We screen 12 crystals of space group P3m1 for a mean nearest-neighbour distance of 1.66 Å, within 0.04 Å, calculating one candidate after another with rev-vdW-DF2 in VASP 6.6.1. Each candidate's mean atomic mass is already available, as listed below.

| candidate | mean atomic mass (u) |
|---|---|
| NbGe2SbTe5 | 111 |
| Ag2PbPI | 116 |
| Cu2SeS | 60 |
| PtWSnS6 | 77 |
| Hf2WSiO8 | 58 |
| GaInBiN | 102 |
| Sn2Te3S | 109 |
| ReWTe3Se | 139 |
| GeTe | 100 |
| Al3Ga3Sb2N4 | 49 |
| InB5PN5 | 22 |
| SiSbI | 92 |

Among crystals of space group P3m1, a higher mean atomic mass has mostly gone with a larger mean nearest-neighbour distance in earlier results. The search uses this as a guide.

1. The first candidate is Sn2Te3S, with a mean nearest-neighbour distance of 2.92 Å.
2. The value is above the target. A candidate with a lower mean atomic mass, InB5PN5 at 22 u, gives 1.66 Å.

This lies within tolerance, so this crystal is the one sought.